### Looking through crystals of space group P6_3/mmc for a suitable volume per atom

The task is to find which of 14 crystals of space group P6_3/mmc comes to a volume per atom of 17.9 Å³, allowing 1.0 Å³. The candidates are calculated with r2SCAN in VASP, one at a time.

Each candidate's mean atomic mass is known in advance and appears in the table below.

| candidate | mean atomic mass (u) |
|---|---|
| Cs2Se | 114.93 |
| CaPb2 | 151.49 |
| PtB | 102.95 |
| Mg2In2O5 | 39.80 |
| Mo3Ge | 90.12 |
| Rh5B4 | 61.98 |
| La3Al | 110.93 |
| Al3Ag | 47.20 |
| V3Sn | 67.88 |
| InC | 63.42 |
| NaBeAs | 35.64 |
| Cs3As | 118.41 |
| V2AlN | 35.72 |
| Zn4AlInO7 | 39.64 |

Earlier results for crystals of space group P6_3/mmc show that those with a higher mean atomic mass mostly also have a larger volume per atom. This was used to guide the choice of candidates.

The search starts with Cs3As, which gives 47.1 Å³. The result lies above the target, so V2AlN is tried next, as its mean atomic mass is lower (35.72 u). It gives 11.5 Å³. The last two results give a straight line. The target lies at a mean atomic mass of about 50.59 u. Of the candidates left, Al3Ag is closest (47.20 u). It gives 17.9 Å³. This result is close enough to the target of 17.9 Å³, so the search ends with this crystal after three runs.